The search described below seeks the biaxial strain in the (001) plane at which WMoO6 (Cmcm) has a volume per atom of 13.5 Å³, within 0.1 Å³, with every run done with SevenNet-l3i5 in SevenNet 0.13.0. Runs are available at -4.5, -3, -1.5 and 0 % and at no other settings, which means the setting in question can only be one of these.

The search begins at 0 %, where the result is 14.6 Å³. It is known that stretching a crystal usually gives it more volume. With the current value too high, this pointed the search toward −1.5 %, and the run there gave 14.2 Å³. A straight line through the last two runs reaches the target at about −4.1 %, so the nearest available setting, −4.5 %, is taken next and gives 13.5 Å³. This lies within the tolerance, so the search ends here after three runs.